**Target formation energy search in crystals of space group P2/m**

Using VASP with PBEsol, candidates from 11 crystals of space group P2/m are calculated one by one until one has a formation energy of -1.2886 eV/atom within 0.0800 eV/atom.

Each candidate's mean nearest-neighbour distance, known from earlier calculations, is shown in the table.

```
candidate   mean nearest-neighbour distance (Å)
Na3Cr3GeO8                                2.028
ScIn3Cu4O8                                1.907
Bi4S3O3                                   2.485
GaInAg2O4                                 2.041
TiFeTe4                                   2.610
TaNb7P8                                   2.461
Au3SnSb                                   2.774
ZrTi7N8                                   2.102
TlCu7O4                                   1.899
Ta5W                                      2.798
YAl2GaN4                                  2.089
```

The choice is guided by earlier results for crystals of space group P2/m: where the mean nearest-neighbour distance is larger, the formation energy is mostly higher too.

With TiFeTe4 as the starting point, the result is -0.3605 eV/atom.

Since the result exceeds the target, ZrTi7N8 follows, with a smaller mean nearest-neighbour distance of 2.102 Å, and yields -1.9304 eV/atom.

Since the result falls short of the target, TaNb7P8 follows, with a larger mean nearest-neighbour distance of 2.461 Å, and yields -0.6728 eV/atom.

Outcome: no crystal found. The results and the guiding rule point to a mean nearest-neighbour distance between 2.102 Å and 2.461 Å for the wanted crystal, with -1.2886 eV/atom as the aim, yet no untried candidate lies in that interval. Runs made: three runs. Closest result: -0.6728 eV/atom, for TaNb7P8.